Among 13 crystals that contain zinc, one is sought whose formation energy is -0.592 eV/atom, within 0.090 eV/atom. Each candidate is calculated in turn, using MACE-MPA-0 in MACE 0.3.16. The following table collects known values. It lists the mean nearest-neighbour distance of each candidate, as found in earlier calculations.

| candidate | structure | mean nearest-neighbour distance (Å) |
|---|---|---|
| ZnAlPt | half-Heusler | 2.576 |
| Zn3In | Pmm2 | 2.752 |
| Mg5ZnSe6 | P4/mmm | 2.727 |
| ZnAl4CdO8 | F-43m | 1.953 |
| MgZn2Cd2S5 | R3m | 2.433 |
| ZnAg2SiSe4 | I-4 | 2.430 |
| Mg2Zn3CdO6 | P31m | 2.005 |
| LiZnGa2 | P2/m | 2.753 |
| Zn3CdSe4 | P-43m | 2.524 |
| Zn2Cd2Te2SeS | Pmm2 | 2.562 |
| MgZnO2 | R-3m | 2.136 |
| MgZnGeSnO6 | R3 | 1.976 |
| ZnCdFeNi | Pmm2 | 2.608 |

Earlier work on crystals that contain zinc gives a rule. A larger mean nearest-neighbour distance mostly means a higher formation energy. The search follows this rule.

First, MgZnO2 is calculated. The result is -2.135 eV/atom.

This falls short of the target. The next crystal, ZnCdFeNi, has a larger mean nearest-neighbour distance of 2.608 Å. Its result is 0.165 eV/atom.

By a linear estimate, the target needs a mean nearest-neighbour distance of about 2.453 Å. Among the remaining crystals, MgZn2Cd2S5 is closest (2.433 Å). It gives -0.842 eV/atom.

The value is too low. So the search moves to a larger mean nearest-neighbour distance. The next candidate is Zn3CdSe4 (2.524 Å), which gives -0.693 eV/atom.

A linear estimate from the last two results places the target near a mean nearest-neighbour distance of 2.586 Å. The closest remaining candidate is ZnAlPt (2.576 Å). It gives -0.630 eV/atom.

This is the crystal that was looked for. The search ends here.